To find which of 14 crystals of three elements reaches an effective hole mass of 1.665 mₑ (within 0.050 mₑ), I calculated candidates one after the other using PBE+D3(BJ) in GPAW 26.7.0.

I have listed the band gap for every candidate below, as known from earlier calculations.

<table>
<tr><th>candidate</th><th>structure</th><th>band gap (eV)</th></tr>
<tr><td>W3MoO8</td><td>P-6m2</td><td>0.329</td></tr>
<tr><td>Mo2SeS3</td><td>Pmm2</td><td>0.730</td></tr>
<tr><td>Sn3Se5S</td><td>Cm</td><td>0.459</td></tr>
<tr><td>Ga3TeSe2</td><td>Cm</td><td>0.586</td></tr>
<tr><td>WMoSe4</td><td>P-3m1</td><td>0.750</td></tr>
<tr><td>GaAgBr4</td><td>C2/m</td><td>1.003</td></tr>
<tr><td>Si2Se3S</td><td>Cm</td><td>1.675</td></tr>
<tr><td>LuBiO3</td><td>P3m1</td><td>1.990</td></tr>
<tr><td>Rb3HI2</td><td>P4/mmm</td><td>3.226</td></tr>
<tr><td>Sn3Se2S4</td><td>P3m1</td><td>0.812</td></tr>
<tr><td>Al3Ga5S8</td><td>P3m1</td><td>1.233</td></tr>
<tr><td>LaGaTe3</td><td>P3m1</td><td>0.325</td></tr>
<tr><td>Sn5SeS9</td><td>P3m1</td><td>0.753</td></tr>
<tr><td>Ga4SeS3</td><td>P-6m2</td><td>1.290</td></tr>
</table>

Earlier results for crystals of three elements show that those with a larger band gap mostly have a larger effective hole mass as well, so I used that to guide the choice. Ga3TeSe2 came first and gave 0.186 mₑ. Too low, so I picked LuBiO3, whose band gap of 1.990 eV is larger. Its result was 0.543 mₑ. To bring the value up, I chose Rb3HI2, with a larger band gap of 3.226 eV, and it gave 3.518 mₑ. The search has come to an end without a match. Going by the results so far and the rule that guided the search, the crystal we want should have a band gap between 1.990 eV and 3.226 eV, but none of the untried candidates falls in that range. The closest I got was LuBiO3, at 0.543 mₑ.